Search over biaxial strain in the (0001) plane for GaAlSb2 (R3m). Goal: mean nearest-neighbour distance = 2.6408 Å within 0.0030 Å. Runs: PET-OMAD-S, UPET. Runs are available only at -2.4, -1.2, 0, +1.2 and +2.4 %.

At 0 %: 2.6498 Å.

−1.2 % was chosen next because stretching a crystal usually moves its atoms apart and the value so far is too high. It gives 2.6358 Å. Between −1.2 % and 0 %, which are neighbours among the available settings, the result passes 2.6408 Å, but neither run is within tolerance. Best available: −1.2 %, 2.6358 Å. Estimated crossing by linear interpolation: about −0.8 %.